Finding the strain along [100] under uniaxial stress that gives Al5InAs3P3 (P1) a chosen volume per atom

At which strain along [100] under uniaxial stress does the volume per atom of Al5InAs3P3 (P1) equal 22.65 Å³, within 0.02 Å³? Calculations with PBEsol in VASP 6.6.1 settle it. The search is limited to 0, +1.2, +2.4 and +3.6 %. Runs cannot be made at any other setting.

A first calculation at 0 % gives 22.39 Å³. The value so far is too low. It is known that stretching a crystal usually gives it more volume. The next setting is therefore +1.2 %. It gives 22.51 Å³. A linear estimate from the last two runs points to about +2.6 %. The closest setting that can be used is +2.4 %. The result there is 22.64 Å³. The target is met. The search ends here, after three runs.